The task is to find the strain along [11-20] under uniaxial stress at which Hf3CrMo2N6 (P3m1) has a volume per atom of 10.773 Å³, to within 0.010 Å³. The answer is sought through SevenNet-l3i5 calculations in SevenNet 0.13.0. Calculations are available at the following settings only: -2, -1, 0, +1 and +2 %.

Starting at 0 %, one obtains 10.828 Å³. The search has so far produced a value that is too high. Because stretching a crystal usually gives it more volume, it proceeds to -2 %, where the result is 10.719 Å³. A straight line through the last two runs reaches the target at about -1.0 %. The nearest available setting, -1 %, gives 10.775 Å³. This falls within the tolerance of the target, so the search ends.